The aim was to find the strain along [100] under uniaxial stress at which the mean nearest-neighbour distance of Si3SnC4 (Amm2) reached 1.911 Å, within 0.001 Å. This was determined by calculations with PBEsol in GPAW. The runs were restricted to the following settings: -1.6, -0.8, 0, +0.8 and +1.6 %.

The run at 0 % came first and gave 1.917 Å. It was known that stretching a crystal usually moves its atoms apart. As the value was too high, -0.8 % was chosen next, and it gave 1.915 Å. A straight line through the last two runs reached the target at about -2.40 %. The nearest available setting, -1.6 %, gave 1.911 Å. The result lay within the tolerance around the target of 1.911 Å, so no further run was made.

All runs were recorded in the table below, in the order in which they were carried out.

| strain (%) | mean nearest-neighbour distance (Å) |
|---|---|
| 0 | 1.917 |
| -0.8 | 1.915 |
| -1.6 | 1.911 |